Among 11 crystals of space group Cmm2, the target is a density of 3.3 g/cm³ to within 0.3 g/cm³. Calculations use PET-OMat-S in UPET and treat one candidate at a time.

The mean atomic mass of each candidate, known beforehand, is listed here.

```json
[
  {"candidate": "NbIrRu2O8", "mean atomic mass (u)": 51.3},
  {"candidate": "W2SiGeO8", "mean atomic mass (u)": 49.7},
  {"candidate": "VFe7B4", "mean atomic mass (u)": 40.4},
  {"candidate": "Si3Ge2C3", "mean atomic mass (u)": 33.2},
  {"candidate": "NbWMo2", "mean atomic mass (u)": 117.2},
  {"candidate": "TaCuAg2Te2S2", "mean atomic mass (u)": 97.4},
  {"candidate": "Ti2NbVO8", "mean atomic mass (u)": 30.6},
  {"candidate": "Mn4Ni7Pt5", "mean atomic mass (u)": 100.4},
  {"candidate": "SiGeSn2O8", "mean atomic mass (u)": 38.8},
  {"candidate": "Mg3Zn3Cd2S8", "mean atomic mass (u)": 46.9},
  {"candidate": "Si5GeC2", "mean atomic mass (u)": 29.6}
]
```

The search draws on a trend seen earlier for crystals of space group Cmm2: a higher mean atomic mass mostly comes with a higher density.

Candidate 1, NbIrRu2O8, yields 7.6 g/cm³. Too high. Next is Si5GeC2, whose mean atomic mass is lower at 29.6 u. Result: 3.2 g/cm³. With this result the crystal in question is found, after two runs.